Step by step: choosing the share of Ir replaced by Co for a wanted mean nearest-neighbour distance in IrMo (Pmma)

In this example, the question is at which share of Ir replaced by Co the mean nearest-neighbour distance of IrMo (Pmma) reaches 2.605 Å, within 0.004 Å. To answer it, we run calculations with PBEsol in VASP. You cannot pick any value you like here. Runs are possible at 0, 37.5, 62.5, 75 and 100 %, and at no other settings.

As a first run, we take 100 %. This gives 2.561 Å. At this point the search has one direction open: the first run used an end setting and its value was too low. So 75 % is next, and it gives 2.598 Å. The direction was right, yet the step was too small. Going on to 37.5 % gives 2.644 Å. The runs at 37.5 % and 75 % enclose the target, so we try 62.5 % between them. The result is 2.607 Å. We are now within the tolerance, which ends the search after four runs.